**Tuning the volume per atom of SnPb2SeS2 (Imm2) by strain along [100] under uniaxial stress**

The aim was to find the strain along [100] under uniaxial stress at which SnPb2SeS2 (Imm2) attained a volume per atom of 25.879 Å³ within 0.020 Å³. Calculations were performed with PBEsol in GPAW. Only the settings -2, -1, 0, +1 and +2 % were available for the calculations.

A first calculation was performed at 0 % and yielded 25.798 Å³. It is known that stretching a crystal usually gives it more volume. As the current value was too low, +2 % was tried next and yielded 25.976 Å³. Drawing a straight line through the last two points gave an estimate of about +0.9 %. The nearest available setting was +1 %, which gave 25.887 Å³. This met the target of 25.879 Å³ within the tolerance, completing the search after three runs.

For reference, the complete set of runs is tabulated below in the order of execution.

| strain (%) | volume per atom (Å³) |
|---|---|
| 0 | 25.798 |
| 2 | 25.976 |
| 1 | 25.887 |